Among 14 crystals of two elements, I looked for one with a minimum direct gap of 1.9 eV to within 0.2 eV. The calculations were done with optB86b-vdW in VASP 6.6.1, one candidate at a time. The structures used here come from an earlier relaxation with r2SCAN+D3(BJ), not with the method used for these values.

The table below gives the known mean atomic mass of each candidate.

| candidate | structure | mean atomic mass (u) |
|---|---|---|
| InSe | P6_3mc | 96.9 |
| ZrBr4 | P2/c | 82.2 |
| SnF4 | C2/c | 38.9 |
| AlSe | P6_3mc | 53.0 |
| C5F4 | P2_1/c | 15.1 |
| Se2C | R-3c | 56.7 |
| GaSe | P6_3mc | 74.3 |
| CS2 | R-3c | 25.4 |
| ZrS2 | P6_3mc | 51.8 |
| CO2 | R-3c | 14.7 |
| PBr2 | P-1 | 63.6 |
| GaSe | P6_3/mmc | 74.3 |
| SnS2 | P6_3mc | 60.9 |
| AsF5 | P6_3/mmc | 28.3 |

Earlier results for crystals of two elements show that those with a higher mean atomic mass mostly have a smaller minimum direct gap, so I used that to guide the choice.

Starting with CS2, the result was 3.0 eV. The result lies above the target. The next candidate was SnF4, with a higher mean atomic mass of 38.9 u, and it gave 2.7 eV. Too high, so the search moved to a higher mean atomic mass. The next candidate, AlSe with 53.0 u, gave 2.1 eV. That matches the target of 1.9 eV within the tolerance, so this is the crystal I was looking for. It took three runs to find it.